Reaching a set density in Nb2O5 (C2/m) by changing the biaxial strain in the (100) plane

Target: a density of 4.45 g/cm³ for Nb2O5 (C2/m), with a tolerance of 0.01 g/cm³. We vary the biaxial strain in the (100) plane and calculate each case with HSE06 in the unnamed code. Any run has to use one of -1.5, -0.75, 0, +0.75 and +1.5 %. Settings in between are not available.

At −1.5 % the result is 4.61 g/cm³. The current value is too high, and stretching a crystal usually lowers its density. So the next run uses −0.75 %. The result is 4.57 g/cm³.

A straight line through the last two runs reaches the target at about +1.50 %. The nearest available setting is +1.5 %, and it gives 4.45 g/cm³. The result matches 4.45 g/cm³ within the tolerance, which ends the search after three runs.